Calculations with r2SCAN in VASP were used to find the biaxial strain in the (001) plane that brought the band gap of AlGaIn3As3P2 (Cm) to 0.860 eV, within 0.003 eV. Only the settings 0, +1, +2 and +3 % were available for runs.

A first calculation at +3 % gave 0.742 eV.

The result of the first run, made at an end of the range of settings, was too low. That left only the settings on one side. +1 % was tried next and gave 0.858 eV.

That met the target within the tolerance. The search was closed after two runs.